This search concerns Sr2ZrSnO6 (I4/m). We want the biaxial strain in the (001) plane at which its density is 5.73 g/cm³, within 0.01 g/cm³. All runs use r2SCAN in VASP. You can run the calculation at 0, +0.75, +1.5 and +2.25 %, but at no other setting.

At 0 %, the first run gives 5.86 g/cm³.

The value so far is too high. Since stretching a crystal usually lowers its density, we move to +1.5 %. It gives 5.73 g/cm³. We are close enough to 5.73 g/cm³ now, so we stop. In total we made two runs.